### Tuning the lattice parameter a of Sr2CeWS6 (P4/mmm) by pressure

Goal: a lattice parameter a of 4.91 Å for Sr2CeWS6 (P4/mmm), within 0.01 Å, by choice of pressure. The runs are done with PBEsol in GPAW. The choice of settings is limited to 0, 2, 4 and 8 GPa.

At 8 GPa, the first calculation yields 4.80 Å. So far the result is too low. We know that pressure usually shortens the lattice parameters. This points to 2 GPa as the next setting, which gives 4.91 Å. This meets the target of 4.91 Å within the tolerance, and the search stops.